For CuSe2 (Pnnm), the question is which biaxial strain in the (001) plane yields a mean nearest-neighbour distance of 2.412 Å, within 0.002 Å. The answer is sought through PET-MAD-S 1.6 calculations performed with UPET 0.3.1. The runs were restricted to -1.6, -0.8, 0, +0.8 and +1.6 %, and no other settings can be evaluated.

At −0.8 %, the initial calculation yields 2.403 Å. At this stage the result is too low. It is known that stretching a crystal usually moves its atoms apart. The search therefore moves to +0.8 %, where the value is 2.423 Å. The straight line through the previous two results meets the target at about −0.08 %. Taking the nearest available setting, 0 %, the value obtained is 2.413 Å. This meets the target within the tolerance. The search concludes after three runs.